For Li2WGeO6 (R-3), the minimum direct gap is to be brought to 2.898 eV within 0.020 eV by choosing the biaxial strain in the (10-10) plane. Runs use optB86b-vdW in VASP. The structures had been relaxed beforehand with PBE. The available settings are 0, +1.2, +2.4 and +3.6 %, and no others.

At +2.4 %, the first calculation gives 2.773 eV. This falls short, but a single run gives no direction. A second run, at +1.2 %, gives 2.887 eV. This is close enough, and the search ends.